# Searching crystals of space group R-3m for a target elastic constant C11

This section identifies which of 14 crystals of space group R-3m has an elastic constant C11 of 400.9 GPa, within 20.0 GPa. We calculated candidates one by one with PET-MAD-S 1.6+D3(BJ) in UPET. Earlier calculations provide the volume per atom for all candidates. The table lists them.

```
candidate	volume per atom (Å³)
BP	11.53
PdPt3S8	18.93
Sb2S3	24.02
NaSbF4	13.93
Sc2Al2GaN5	9.54
MgI2	33.90
MgGeN2	9.23
Si3Ge3N8	8.90
Bi4Te3Se3	31.69
ScAl2InN4	9.96
MgCl2	22.14
MgBr2	26.48
YAlN2	11.25
BaHgCl2F2	25.39
```

The choice of candidates followed a trend from earlier results for crystals of space group R-3m. In these, the elastic constant C11 mostly falls as the volume per atom rises.

We began with PdPt3S8, which gives 145.3 GPa. The value is too low. The next candidate, MgGeN2, has a smaller volume per atom of 9.23 Å³ and gives 489.2 GPa. A linear estimate places the target near a volume per atom of 11.72 Å³. The closest remaining candidate is BP, with 11.53 Å³, which gives 402.4 GPa. The result is within the tolerance, so the search ends with this crystal after three runs.